The task is to find the biaxial strain in the (11-20) plane at which Li (hcp) has a Fermi velocity of 7.916 ×10⁵ m/s, within 0.010 ×10⁵ m/s. I use AM05 calculations in Elk 10.4.9 for it. I relaxed the crystal structures beforehand with PBEsol, a different method from the one behind these values. The available runs cover 0, +1.2, +2.4 and +3.6 %, with nothing in between.

My first run is at 0 %. It gives 7.859 ×10⁵ m/s. A value below the target came from the very first run, which used an extreme setting. Only the settings on the opposite side are left, and +1.2 % is tried next, giving 7.867 ×10⁵ m/s.

The last step goes the right way but not far enough, so I move on to +2.4 %. It gives 7.898 ×10⁵ m/s. A straight line through the last two results points to about +3.1 %. I run +3.6 %, the closest setting available, and it gives 7.947 ×10⁵ m/s. Although 7.916 ×10⁵ m/s falls between the results for the neighbouring settings +2.4 % and +3.6 %, neither of them comes within the tolerance, so the search ends without a match. Of the two, +2.4 % comes closest with 7.898 ×10⁵ m/s, and interpolating linearly between them puts the target near +2.8 %.